## Finding the biaxial strain in the (001) plane that gives RuO2 (rutile) a target volume per atom

Goal of this workflow: a volume per atom of 10.233 Å³ (within 0.020 Å³) for RuO2 (rutile), reached by adjusting the biaxial strain in the (001) plane. Each run is a GFN1-xTB calculation in tblite 0.8.0. Calculations are possible at -3.6, -2.4, -1.2 and 0 %, and at no other settings.

Our first setting is 0 %, which gives 10.554 Å³. The current result is too high. It is known that stretching a crystal usually gives it more volume, so the search continues with -1.2 %. This gives 10.389 Å³. Drawing a straight line through the last two points puts the target near -2.3 %. We run at -2.4 %, the closest setting we can use, and get 10.223 Å³. That is close enough to 10.233 Å³, and the search ends after three runs.